A search among crystals of space group P4/nmm for a given c-axis thermal expansion coefficient at 300 K

Which of 10 crystals of space group P4/nmm reaches a c-axis thermal expansion coefficient at 300 K of 7 ×10⁻⁶/K, within 1 ×10⁻⁶/K? Each candidate is calculated in turn with PBEsol in Quantum ESPRESSO 7.5. The table below lists the shear modulus of every candidate, taken from earlier calculations.

| candidate | shear modulus (GPa) |
|---|---|
| NaZnP | 28.94 |
| NaAlSi | 20.02 |
| SrClF | 26.79 |
| ZrSiO | 121.14 |
| PbClF | 21.23 |
| TaSiAs | 111.07 |
| BaICl | 13.05 |
| NaZnAs | 23.50 |
| LiBeSb | 23.38 |
| CsLiSe | 13.00 |

Earlier results for crystals of space group P4/nmm show that those with a higher shear modulus mostly have a smaller c-axis thermal expansion coefficient at 300 K. The choice of candidate follows this rule. Starting with NaZnAs, the result is 25 ×10⁻⁶/K. Since the result is too high, TaSiAs is taken next, with its higher shear modulus of 111.07 GPa. It gives 7 ×10⁻⁶/K. This crystal matches the target, and the search ends here.